### Screening of crystals of space group Ibam for minimum direct gap

The search seeks, among 10 crystals of space group Ibam, one with a minimum direct gap of 3.067 eV to within 0.100 eV, calculating each candidate in turn with PBE in VASP 6.6.1. For each candidate, the formation energy from earlier calculations is as follows.

| candidate | formation energy (eV/atom) |
|---|---|
| K2CdAu4S4 | −0.59 |
| K2GeAs2 | −0.40 |
| Sr2I2O | −2.24 |
| KAuO5 | −0.21 |
| Ba2I2O | −2.26 |
| KAuS5 | −0.35 |
| KAuTe5 | −0.26 |
| Na2ZnSe2 | −0.94 |
| Sr2SBr2 | −2.08 |
| Sr2SI2 | −1.86 |

The choice is guided by earlier results for crystals of space group Ibam, in which the minimum direct gap is mostly smaller where the formation energy is higher.

The first candidate, Ba2I2O, gives a minimum direct gap of 3.298 eV. Too high, so the search turns to a higher formation energy, choosing Sr2SBr2 (−2.08 eV/atom), which gives 3.109 eV. This crystal meets the criterion, and the search concludes after two runs.